Tuning the mean nearest-neighbour distance of NiSi (Pnma) by biaxial strain in the (001) plane

At what biaxial strain in the (001) plane does NiSi (Pnma) have a mean nearest-neighbour distance of 2.274 Å, within 0.001 Å? Calculations with PBEsol in VASP 6.6.1 answer this. Of all possible settings, only -1.2, 0, +1.2 and +2.4 % are covered by calculations.

The search begins at -1.2 %, with a result of 2.255 Å. It is known that stretching a crystal usually moves its atoms apart. With the current value too low, the next run uses 0 % and yields 2.264 Å. Drawing a straight line through the two latest results puts the target near +1.3 %. At +1.2 %, the nearest setting, the result is 2.273 Å. The search is complete after three runs, since the result lies within the tolerance.